The task is to find the strain along [001] under uniaxial stress that brings the maximum zone-centre phonon frequency without LO shift of Pb4Se3S (P4/mmm) to 173.66 cm⁻¹, within 2.00 cm⁻¹. Calculations with r2SCAN in VASP answer it. At present the workflow accepts just the settings -4.5, -3, -1.5 and 0 %.

The first result is 188.94 cm⁻¹, at −1.5 %. This is too high, and one run does not show which way to go, so we make a second run at −3 %. It gives 204.37 cm⁻¹.

A linear estimate from the last two runs puts the target near 0.0 %. We run the nearest available setting, 0 %, and get 175.04 cm⁻¹. That meets the tolerance, and the search for 173.66 cm⁻¹ ends here.

The next table summarizes all runs described above, in the order in which we carried them out.

```
strain (%)  max. phonon at Γ, no LO shift (cm⁻¹)
−1.5                                      188.94
−3                                        204.37
0                                         175.04
```